## Crystals of three elements: screening by effective hole mass

Candidates are 13 crystals of three elements. Want effective hole mass at 0.50 mₑ, within 0.05 mₑ. optB88-vdW in CP2K, one at a time. Relaxation was done separately, with PBEsol. Band gap of the candidates, from earlier calculations:

| candidate | band gap (eV) |
|---|---|
| Sc5GaN6 (P2/m) | 0.344 |
| As2PN5 (Cm) | 1.895 |
| GaBP2 (R3m) | 0.485 |
| Zn4Te3Se (P-43m) | 1.044 |
| Si3GeO8 (Immm) | 3.845 |
| Al5InAs6 (P31m) | 1.575 |
| Sc5InN6 (P2/m) | 0.549 |
| LiGaO2 (P4_12_12) | 3.319 |
| ZrSnS4 (Imma) | 0.319 |
| La2SeO2 (P-3m1) | 2.298 |
| PbTiO3 (P4mm) | 1.643 |
| B2PN (Cm) | 0.400 |
| Zn5SeS4 (R3m) | 1.584 |

Among crystals of three elements, earlier results link a larger band gap to a larger effective hole mass in most cases. The choice follows this.

1. Sc5GaN6 first. Result: 0.39 mₑ.
2. This is below the target, so a crystal with a larger band gap is next: Sc5InN6, with 0.549 eV. It gives 0.45 mₑ.

This is the crystal we were looking for. The search ends.